## Screening films that contain nitrogen for a chosen band gap

Using PBEsol in VASP 6.6.1, we calculate the band gap of 9 films that contain nitrogen one at a time until we find one that reaches 3.75 eV within 0.06 eV.

The table below gives the mean nearest-neighbour distance of every candidate, taken from earlier calculations.

| candidate | crystal structure | film | mean nearest-neighbour distance (Å) |
|---|---|---|---|
| Ce2TeN(001) | – | 12 Å, N at the surface | 2.5185 |
| ScAlIn2N4(11-20) | – | 7 Å, Al at the surface | 1.9456 |
| Si2CN4(100) | Aea2 | 13.8 Å | 1.4860 |
| TiWN2(11-20) | P-6m2 | 8.5 Å | 2.0717 |
| ZrTaN(100) | P4/nmm | 4.6 Å | 2.0787 |
| AlGa2P2N(11-20) | P3m1 | 5.5 Å | 2.1217 |
| ZrNF(001) | P2_1/c | 10.6 Å | 2.0710 |
| Ga2InN3(110) | Cmc2_1 | 9.9 Å | 1.9408 |
| NbN(10-10) | NiAs type | 5.1 Å | 2.1151 |

Earlier results for films that contain nitrogen show that those with a larger mean nearest-neighbour distance mostly have a smaller band gap, and this guides our choice among the candidates. The first candidate is ZrTaN(100), and the calculation gives a band gap of 0.00 eV. Since the value is too low, the search turns to a smaller mean nearest-neighbour distance, choosing Si2CN4(100) (1.4860 Å). It gives 3.72 eV. The result lies close enough to the target of 3.75 eV, and this crystal is therefore the one sought.